Which of 14 crystals that contain scandium has a volume per atom of 15.869 Å³, within 0.200 Å³? We calculate the volume per atom for one candidate at a time with PBEsol in VASP 6.6.1.

For guidance we use the mean atomic mass, which is known for all candidates:

| candidate | structure | mean atomic mass (u) |
|---|---|---|
| Sc2AlNi3 | P-3m1 | 48.8 |
| ScInPt2 | Heusler | 137.5 |
| La2YScBe4O10 | P1 | 33.8 |
| ScZrNi4Si4 | Cmmm | 48.3 |
| LaScFe4 | F-43m | 67.9 |
| ScNbCS | R3m | 45.5 |
| Sc4AlInN6 | Cm | 33.8 |
| Sc3GaIn2N6 | Pm | 43.2 |
| ScInO3 | P6_3/mmc | 41.6 |
| Sc2TaNbO8 | Pnc2 | 41.0 |
| Sr2ScRuO6 | C2/m | 41.7 |
| ScGa2InO6 | P-3m1 | 39.5 |
| ScCoSi | Pnma | 44.0 |
| LuScAlInO6 | R3 | 45.8 |

Earlier results for crystals that contain scandium suggest a rule. Those with a higher mean atomic mass mostly show a larger volume per atom, and this steers the choice. Starting with Sc3GaIn2N6, we get 11.397 Å³. Since the value is below the target, the next choice is ScInPt2, whose mean atomic mass is higher at 137.5 u. The result is 17.229 Å³. Since the value is above the target, the next choice is LaScFe4, whose mean atomic mass is lower at 67.9 u. The result is 14.854 Å³. This search ends after three runs with no match for the target of 15.869 Å³. By the search rule, the mean atomic mass of the wanted crystal should lie between 67.9 u and 137.5 u. No candidate left on the list has a mean atomic mass there. The best result so far was that of LaScFe4, at 14.854 Å³.